Finding the right strain along [001] under uniaxial stress for a chosen mean nearest-neighbour distance in Sb4As3I3 (Cm)

Our target is a mean nearest-neighbour distance of 2.862 Å for Sb4As3I3 (Cm), within 0.001 Å, and the setting to vary is the strain along [001] under uniaxial stress. Each run is a PBE+D3(BJ) calculation in VASP. Only certain settings are open to the calculations here, namely 0, +1.5, +3 and +4.5 %.

The opening run is made at +4.5 % and returns 2.866 Å. So far the value is too high. Since stretching a crystal usually moves its atoms apart, the next setting to try is +3 %, which gives 2.862 Å. This falls within the tolerance of the target, and the search ends after two runs.